Target: a refractive index at 193 nm of 1.784 ± 0.100 for BeO (P4_2/mnm), by adjusting the share of O replaced by S. Calculations: r2SCAN, VASP. Settings available for runs: 0, 25, 87.5 and 100 %. Intermediate values are not covered.

A first run at 87.5 % yields 3.587.

Too high, but one run alone gives no direction. A second run at 0 % gives 1.795. This meets the target of 1.784 within tolerance, and the search ends after two runs in total.